This search goes through 12 crystals that contain lithium to find one with an elastic constant C12 of 130.62 GPa, within 4.00 GPa. The elastic constant C12 is calculated for one candidate at a time, using PBE in VASP 6.6.1. For each candidate, the volume per atom is already known from earlier calculations:

```
candidate,structure,volume per atom (Å³)
LiYTe2,R3m,37.53
Li2TaPO6,P4/m,9.71
Li2InTl,F-43m,21.60
Li2TaAsO6,R-3,9.89
NaLiTe,P4/nmm,25.33
CsLi3O2,P-3m1,22.43
RbLi6BiO6,R-3m,11.23
NaLiV2O4,P-3m1,9.01
LiMgAuPd,F-43m,16.27
BaLiBi,P-6m2,34.21
Li2CdCl4,spinel,22.28
LiMgSb,half-Heusler,21.64
```

In earlier results for crystals that contain lithium, the crystals with a lower elastic constant C12 were mostly the ones with a larger volume per atom, so we use the volume per atom to guide the search.

1. We start with Li2CdCl4, which gives 26.74 GPa.
2. To bring the value up, we choose a crystal with a smaller volume per atom, namely Li2TaPO6 (9.71 Å³). The result is 130.94 GPa.

This is close enough to the target of 130.62 GPa, so the search ends with this crystal after two runs.